To find the crystal among 9 films that contain silicon whose surface energy is 2.210 J/m², within 0.030 J/m², the candidates were calculated one by one with CP2K at the PBE level.

The following table summarises the mean nearest-neighbour distance of each candidate as known from earlier calculations.

| candidate | crystal structure | film | mean nearest-neighbour distance (Å) |
|---|---|---|---|
| Ni2SiGe(100) | P2_1 | 9.3 Å | 2.3501 |
| Si4GeC(11-20) | P3m1 | 5.5 Å | 2.1134 |
| Co2NiSi6(001) | Immm | 11.2 Å | 2.3128 |
| TiIrSi2(010) | P2_1/m | 6.0 Å | 2.4280 |
| CoPtSi4(101) | P4/mmm | 12.8 Å | 2.3489 |
| RhSi(010) | P2_1/c | 9.2 Å | 2.3971 |
| HfSiO(100) | P4/nmm | 8.2 Å | 2.2308 |
| NiPtSi(110) | I-4m2 | 5.9 Å | 2.3656 |
| TaWSi4(010) | Cmmm | 11.9 Å | 2.5805 |

Since earlier results for films that contain silicon show that a larger mean nearest-neighbour distance generally comes with a higher surface energy, this was used as a guide in the search. The first candidate is RhSi(010), whose surface energy comes out as 1.775 J/m². The result is too low, which points to a larger mean nearest-neighbour distance. The next candidate is therefore TaWSi4(010), with a mean nearest-neighbour distance of 2.5805 Å, and it gives 2.221 J/m². That is within the tolerance, which identifies this crystal as the one being searched for.